Searching films with (11-20) faces for a given electron affinity

The question here is which of 14 films with (11-20) faces has an electron affinity of 3.81 eV, within 0.03 eV. We calculate the electron affinity one candidate at a time with PBE+D3 in GPAW 26.7.0. These calculations use structures that were relaxed with a different method, PBE. From earlier calculations, we already know the band gap of each candidate:

<table>
<tr><th>candidate</th><th>crystal structure</th><th>film</th><th>band gap (eV)</th></tr>
<tr><td>In3SbAsP(11-20)</td><td>P3m1</td><td>8.9 Å</td><td>0.90</td></tr>
<tr><td>AlGaSbAs(11-20)</td><td>P3m1</td><td>6.3 Å</td><td>0.60</td></tr>
<tr><td>InBSbP(11-20)</td><td>P3m1</td><td>7.9 Å</td><td>0.80</td></tr>
<tr><td>GaInAs2(11-20)</td><td>P3m1</td><td>8.4 Å</td><td>1.13</td></tr>
<tr><td>CuAgCl2(11-20)</td><td>P3m1</td><td>7.9 Å</td><td>1.36</td></tr>
<tr><td>Ga2SbP(11-20)</td><td>–</td><td>8 Å, Sb at the surface</td><td>1.33</td></tr>
<tr><td>Zn2TeSe(11-20)</td><td>P3m1</td><td>8.4 Å</td><td>1.85</td></tr>
<tr><td>Ga2InSbAs2(11-20)</td><td>P3m1</td><td>4.3 Å</td><td>1.33</td></tr>
<tr><td>AlH3(11-20)</td><td>R-3c</td><td>6.7 Å</td><td>2.27</td></tr>
<tr><td>AlGaSbP(11-20)</td><td>R3m</td><td>6.2 Å</td><td>0.18</td></tr>
<tr><td>Ga2AsP(11-20)</td><td>–</td><td>8 Å, As at the surface</td><td>1.66</td></tr>
<tr><td>Mg2AsI(11-20)</td><td>R3m</td><td>8.9 Å</td><td>1.32</td></tr>
<tr><td>Cd2TeSe(11-20)</td><td>P3m1</td><td>4.5 Å</td><td>2.14</td></tr>
<tr><td>Ga2PN(11-20)</td><td>–</td><td>8 Å, N at the surface</td><td>0.84</td></tr>
</table>

We can use a trend from earlier results: among films with (11-20) faces, when the band gap goes up, the electron affinity mostly goes down. So when the electron affinity should be smaller, we pick a candidate whose band gap is larger.

First up is Ga2SbP(11-20), with an electron affinity of 3.49 eV. With the value below the target, Ga2PN(11-20) is tried next for its smaller band gap of 0.84 eV. The result is 4.31 eV. The linear estimate from the last two results is a band gap of about 1.14 eV. We take GaInAs2(11-20) (1.13 eV), the closest one left, and get 3.99 eV. If we draw a straight line through the last two points, the target sits near a band gap of 1.29 eV. The nearest remaining candidate is Mg2AsI(11-20), at 1.32 eV, which gives 3.80 eV. That settles it: this is the crystal we were looking for, found after four runs.